Which of 12 crystals that contain tellurium has a minimum direct gap of 0.63 eV, within 0.03 eV? Minimum direct gap is calculated one candidate at a time with PBEsol in the unnamed plane-wave code.

From earlier calculations, the candidates have the following formation energies.

```
candidate             formation energy (eV/atom)
SrCaTe2 (P4/mmm)                         -1.6821
Mg2TeSe (P-6m2)                          -1.0129
MgCd5Te3Se3 (P3m1)                       -0.5507
Mg2Cd2Te3Se (C2)                         -0.6668
BeTe3 (P-42_1m)                           0.2133
CdPbTe2 (P-4m2)                          -0.2015
In2CdTe4 (I-4)                           -0.3221
MgZn2Te3 (P3m1)                          -0.5243
Mg7HgTe2Se6 (Amm2)                       -0.9777
CdPb3Te2Se2 (R3m)                        -0.4212
CeTeO (half-Heusler)                     -1.1563
Al2Cu2Te3S (C2)                          -0.4006
```

Earlier results for crystals that contain tellurium show that those with a higher formation energy mostly have a smaller minimum direct gap. This guides the choice. Start with Mg2Cd2Te3Se. Its minimum direct gap is 1.37 eV. This is too high, so a crystal with a higher formation energy is taken next: BeTe3, whose formation energy is 0.2133 eV/atom. It gives 0.63 eV. This is the crystal sought, found after two runs.